The goal is the biaxial strain in the (0001) plane that brings the mean nearest-neighbour distance of BaCd2SeC (P3m1) to 2.5989 Å, with a tolerance of 0.0010 Å. The runs use PBE in GPAW. We can run calculations only at -1, 0, +1 and +2 %.

The first run, at 0 %, gives 2.5919 Å.
Because stretching a crystal usually moves its atoms apart, a result that is too low points to +1 % as the next setting. That run gives 2.5989 Å.
This lies within the tolerance of the target, so the search ends here.